Finding the volume per atom that gives PbS (rock salt) the wanted pressure

The question here is what volume per atom brings the pressure of PbS (rock salt) to -1.2 GPa, to within 0.1 GPa. Calculations with revPBE+D3(BJ) in VASP answer it. Calculations were possible at 24.864, 25.043, 25.382, 25.892, 26.418, 26.607 and 27.651 Å³, and at no other settings.

The first calculation, at 26.607 Å³, gives -1.5 GPa.

A smaller volume means a higher pressure. Given that the value is too low, 25.892 Å³ is the sensible next setting, and it gives -0.1 GPa.

A straight line through the last two runs reaches the target at about 26.45 Å³. The nearest available setting is 26.418 Å³, which gives -1.2 GPa.

This one is inside the tolerance, and the search ends with three runs.